### Finding the pressure that gives Si3GeO8 (Pmmm) the band gap we want

For Si3GeO8 (Pmmm), we look for the pressure that brings the band gap to 6.99 eV, within 0.04 eV. Each run uses GLLB-SC in GPAW 26.7.0. We don't relax the structures in these runs. That step uses PBEsol, a different method, and happens first. Here the calculations cover 0, 5, 10 and 15 GPa and no other settings.

We start at 0 GPa and get 6.46 eV.

Starting at an end of the range, we get a value that is too low. That leaves one direction to search in. 10 GPa comes next and gives 6.99 eV.

We are within the tolerance now, so we can stop. In total it takes two runs.